Here is how I searched 9 films that contain nickel for a net spin moment per atom of 1.81 μB, within 0.05 μB. The runs used vdW-DF-cx in SIESTA, one candidate at a time. I didn't relax the structures with the method used here. They had been relaxed with PBE beforehand.

These are the densities of states near the Fermi level from earlier calculations, one per candidate.

| candidate | crystal structure | film | DOS within 0.2 eV of the Fermi level (states/eV per atom) |
|---|---|---|---|
| Fe3Ni2(001) | Immm | 20.0 Å | 0.92 |
| NiPt(11-20) | WC type | 9.5 Å | 1.70 |
| CoNiPt(010) | Imm2 | 5.4 Å | 1.43 |
| FeNi3(111) | Cu3Au type | 6.1 Å | 0.96 |
| NiO(001) | rock salt | 6.3 Å | 0.96 |
| FeNi(11-20) | WC type | 8.8 Å | 1.03 |
| Ni3Pt2(001) | C2/m | 8.4 Å | 1.71 |
| NiPd(001) | Pmmn | 5.4 Å | 1.90 |
| Ni2Pd(11-20) | P-3m1 | 6.6 Å | 1.88 |

The choice follows a trend seen for films that contain nickel: where the density of states near the Fermi level is higher, the net spin moment per atom is mostly smaller. The first run was for NiPd(001). It gave a net spin moment per atom of 0.59 μB. The result was below the target. So I went to a lower density of states near the Fermi level and chose Fe3Ni2(001) (0.92 states/eV per atom). That gave 1.83 μB. That matches 1.81 μB within the tolerance. This is the one. It took two runs.